**Determination of the strain along [11-20] under uniaxial stress at which W2SeS3 (P3m1) reaches a target density**

Objective: find the strain along [11-20] under uniaxial stress at which the density of W2SeS3 (P3m1) reaches 8.557 g/cm³ within 0.009 g/cm³. Each run is a GFN1-xTB calculation in tblite 0.8.0. Runs are available only at the following settings: 0, +1, +2 and +3 %.

The initial calculation at 0 % yields 8.614 g/cm³. The current result is too high. It is known that stretching a crystal usually lowers its density. Accordingly, +1 % is chosen next. Result: 8.554 g/cm³. The tolerance is met. No further runs are made. Interpolating between the calculated points, 8.557 g/cm³ corresponds to a setting of about +0.95 %.